Which of the crystals of space group P3m1 has the wanted density

Using PBE+D3(BJ) in GPAW 26.7.0, we calculate the density of 15 crystals of space group P3m1 one by one until one reaches 4.94 g/cm³, within 0.20 g/cm³. For all candidates the mean atomic mass is known beforehand. The table below gives it.

```
candidate    mean atomic mass (u)
TaW2MoSe8                  106.36
Ge4Se3S5                    57.31
AlGa2Sb2As                  80.81
Ti2Te2SeS                   76.99
Zr3SeS5                     56.99
GaIn3Se4                    91.26
Mo4TeSe3S4                  73.05
Ga4In4Se7S                  82.69
TaAsI                      127.59
Re2Te2SeS                  123.11
MgSnN2                      42.76
TiMo2Se3S3                  63.65
TiSn2Te3Se3                100.56
In8Te2Se5S                 100.04
VW3Se3S5                    83.31
```

To choose among the candidates, we use what earlier results for crystals of space group P3m1 show: a higher mean atomic mass mostly comes with a higher density.

1. For In8Te2Se5S, the first candidate, the calculated density is 5.50 g/cm³.
2. Since the result lies above the target, we turn to a crystal with a lower mean atomic mass. This is GaIn3Se4, at 91.26 u, and it gives 5.41 g/cm³.
3. The last two points, on a straight line, reach the target at a mean atomic mass near 45.41 u. The nearest candidate still untried is MgSnN2 (42.76 u), which gives 5.07 g/cm³.

With this result the search is complete, and this is the crystal that was looked for.